### Finding the strain along [0001] under uniaxial stress that gives BaLiBi (P-62m) a chosen minimum direct gap

Our goal: tune the strain along [0001] under uniaxial stress until the minimum direct gap of BaLiBi (P-62m) comes to 0.98 eV, to within 0.01 eV. Each run is an HSE06@PBE calculation done in GPAW 26.7.0. These calculations use structures that were relaxed with a different method, PBE. The settings we can run are -1, 0, +1 and +2 %, and those are the only ones available to us.

A first run at 0 % gives 1.04 eV.

That is too high, and from one run we can't tell which way to go. So we try -1 % as well, which gives 0.98 eV. That is within the tolerance, and the search stops after two runs.